This section finds, by PET-OMAD-S calculations in UPET 0.3.1, the pressure at which the change in volume per atom of Si5GeN8 (R-3m) comes within 0.10 % of -3.65 %. Calculations are available only at 3, 6, 9 and 12 GPa.

The first run, at 3 GPa, gives -1.00 %. Run 1 was placed at a boundary setting and returned a value above the target. All remaining candidates lie on one side of it. The next run, at 9 GPa, returned -2.82 %. By a linear estimate from the two latest runs, the target lies at about 11.7 GPa. The run is made at 12 GPa, the nearest possible setting, and gives -3.66 %. This satisfies the tolerance for the target value -3.65 %, and the search ends after three runs.